# Among crystals that contain silver, one crystal with the wanted density

Calculations with MACE-MPA-0 in MACE are used to identify which of 12 crystals that contain silver reaches a density of 8.1 g/cm³, within 0.2 g/cm³. The candidates are treated one at a time. For each candidate, the mean atomic mass is available in advance, as shown here.

| candidate | structure | mean atomic mass (u) |
|---|---|---|
| Ag2O | Pn-3m | 77.2 |
| TiCu2AgW | I4mm | 93.3 |
| NbCoAgRh | Pmmm | 90.7 |
| AlAg | CsCl type | 67.4 |
| Y2CuAgO4 | P-6m2 | 51.7 |
| CrAgSeS | R3m | 67.7 |
| In4CuAg | I422 | 105.1 |
| Zn3AgSbO6 | R-3c | 47.4 |
| In2Ni3Ag | P-6m2 | 85.6 |
| AgSbTeSe | P3m1 | 109.1 |
| AgSbO3 | P4/mbm | 55.5 |
| Li4ZnAg2Si | R3m | 42.1 |

Previous results for crystals that contain silver reveal that the mean atomic mass and the density tend to rise together, those with a higher mean atomic mass mostly having a higher density. This helps to narrow the search.

For CrAgSeS, the first crystal examined, the result is 5.6 g/cm³. The result falls short of the target, and the search turns to a higher mean atomic mass. The choice is TiCu2AgW, at 93.3 u, which yields 10.4 g/cm³. A linear estimate from the last two results gives a mean atomic mass of about 81.0 u. Ag2O is nearest among those left. Its mean atomic mass is 77.2 u, and it gives 6.8 g/cm³. The target should lie near a mean atomic mass of 83.0 u, by a straight line through the last two results. In2Ni3Ag has 85.6 u, the nearest value left. The calculation gives 8.2 g/cm³. With this value close to 8.1 g/cm³, the search has found its crystal after four runs.